Among 16 crystals that contain oxygen, one with a mean nearest-neighbour distance of 2.0829 Å ± 0.0200 Å is sought. Each candidate is calculated in turn, using rigid-ion Morse in LAMMPS 22 Jul 2025. For each candidate the mean atomic mass is known in advance:

| candidate | mean atomic mass (u) |
|---|---|
| Ba2CaTi3O9 (P4/mmm) | 40.2 |
| Ba3ZrTi2O9 (Cmmm) | 49.5 |
| Si2GeO6 (C2) | 25.0 |
| Ba4Si3GeO12 (P1) | 44.9 |
| MgZrAl2O6 (Imm2) | 26.5 |
| Mg3Zn2O5 (C2/m) | 28.4 |
| Si4GeSnO12 (C222) | 27.5 |
| TiSi2SnO8 (P-4m2) | 29.2 |
| Mg4ZrSnO8 (P2/m) | 31.1 |
| LiFeO2 (I4_1/amd) | 23.7 |
| SrSc2TiO6 (Imm2) | 32.1 |
| SrTiO3 (cubic perovskite) | 36.7 |
| Ca5Zn2O7 (C2/m) | 31.7 |
| CaSnO3 (R-3) | 41.4 |
| Ba2SrZr2SnO9 (Cmmm) | 53.8 |
| TiSiO4 (Pmn2_1) | 23.3 |

Among crystals that contain oxygen, a higher mean atomic mass mostly goes with a larger mean nearest-neighbour distance, according to earlier results. The search uses this. First candidate: LiFeO2. Its mean nearest-neighbour distance is 1.9929 Å. The value is too low. Mg3Zn2O5, with a higher mean atomic mass of 28.4 u, comes next and gives 2.0962 Å. This crystal satisfies the search for 2.0829 Å. Total: two runs.